### ZrCo2Si2 (I4/mmm) and pressure: a step-by-step search for a wanted lattice parameter a

The task is to find the pressure at which ZrCo2Si2 (I4/mmm) has a lattice parameter a of 3.5903 Å, give or take 0.0060 Å. We use PET-OMAD-S in UPET 0.3.1 and try one setting after another. Only 0, 5, 10, 15 and 20 GPa are available as settings for the runs, and any answer must be chosen from among them.

We begin with a first run at 0 GPa, which gives 3.7017 Å. With a value that is too high, we can use what physics tells us to pick the next setting. In this case pressure usually shortens the lattice parameters, which points toward 10 GPa, and that setting gives 3.6387 Å. A straight line through the last two runs reaches the target at about 17.7 GPa. The nearest setting available is 20 GPa, and it gives 3.5889 Å. That result is close enough to the target, 3.5903 Å, and the search ends after three runs.